This search looks for a longitudinal speed of sound of 7.79 km/s, within 0.10 km/s, among 9 crystals with the half-Heusler structure. Each candidate is calculated in turn, using LDA in CP2K 2026.2. The table lists the volume per atom of each candidate from earlier calculations.

<table>
<tr><th>candidate</th><th>volume per atom (Å³)</th></tr>
<tr><td>InNiSb</td><td>19.29</td></tr>
<tr><td>ZrCoAs</td><td>15.63</td></tr>
<tr><td>TiNiSi</td><td>13.56</td></tr>
<tr><td>RbKTe</td><td>45.08</td></tr>
<tr><td>TiCoAs</td><td>13.80</td></tr>
<tr><td>TiCoBi</td><td>17.15</td></tr>
<tr><td>TiNiGe</td><td>14.08</td></tr>
<tr><td>MnCoS</td><td>12.36</td></tr>
<tr><td>CaMgSi</td><td>24.46</td></tr>
</table>

The search relies on a rule for crystals with the half-Heusler structure. From earlier results, those with a larger volume per atom mostly show a lower longitudinal speed of sound.

First candidate: InNiSb. Result: 4.26 km/s. Too low. We pick a candidate with a smaller volume per atom, TiNiSi (13.56 Å³). The result is 7.73 km/s. This is the one that was looked for. The search stops after two runs.